### A screen of crystals that contain vanadium for a chosen volume per atom

The task was to find a crystal with a volume per atom of 13.5 Å³, within 0.3 Å³, among 11 crystals that contain vanadium. Calculations used PET-OMat-S in UPET 0.3.1, one crystal after another. We already had the mean atomic mass of all candidates. Here it is.

```
candidate	structure	mean atomic mass (u)
ScVHg	I4mm	98.8
ScVPb2O6	P4/mmm	60.6
NbV5CoRh	Pmm2	63.7
Hf2VC3	I4/mmm	74.0
NbVN2	P-6m2	43.0
Hf4VN3	P6_3/mmc	100.9
ScZr2V	Pmm2	69.6
NbVN	P3m1	52.6
Li4VInO6	Cm	24.1
TaNb2V3N6	P-6	50.3
SrCaTaVO6	Pmmm	45.6
```

Earlier results for crystals that contain vanadium showed a pattern. Those with a higher mean atomic mass mostly had a larger volume per atom. This guided the choice. NbVN2 was calculated first. The volume per atom was 9.8 Å³. That was too low. So a crystal with a higher mean atomic mass came next: ScZr2V, with 69.6 u. It gave 21.2 Å³. From the last two results, a straight line pointed to a mean atomic mass near 51.6 u. We took NbVN, whose mean atomic mass was 52.6 u. It gave 12.3 Å³. The result was below the target. We chose ScVPb2O6, whose mean atomic mass was higher at 60.6 u. It gave 13.0 Å³. We drew a straight line through the last two results. It reached the target at a mean atomic mass of about 66.3 u. The closest remaining candidate was NbV5CoRh (63.7 u). It gave 13.8 Å³. The crystal matched the target. We stopped here.